For CdSi2SnO6 (C2/c), the aim is to find the biaxial strain in the (001) plane at which the mean nearest-neighbour distance comes to 1.7364 Å within 0.0008 Å. Calculations with r2SCAN, carried out in VASP 6.6.1, settle the matter. Runs are possible at no settings other than -2.4, -1.2, 0, +1.2 and +2.4 %, so the question can be answered only to within the spacing of this set.

At 0 %, the starting point, the result is 1.7488 Å. It is known that stretching a crystal usually moves its atoms apart. With the current value too high, this fixes the side on which the search must continue, and the run with −2.4 % returned 1.7369 Å. The result falls within the tolerance of the target, and the search is complete after two runs.